We look for the pressure at which ZnS (wurtzite) has a shortest interatomic distance of 2.287 Å, within 0.006 Å. All runs use r2SCAN in the unnamed plane-wave code. Calculations can be run at -2, -1, 0, 0.3, 0.7, 1.5, 3, 5, 7, 7.5, 15, 30, 50, 75 and 100 GPa and at no other settings.

Run 1 at 0 GPa gives 2.333 Å. The value so far is too high. Since pressure usually brings the atoms closer together, the next run used 0.7 GPa, which gave 2.327 Å. A linear estimate from the last two runs puts the target near 5.37 GPa. We run at 5 GPa, the closest available setting, and get 2.290 Å. This is close enough to the target, and the search ends after three runs.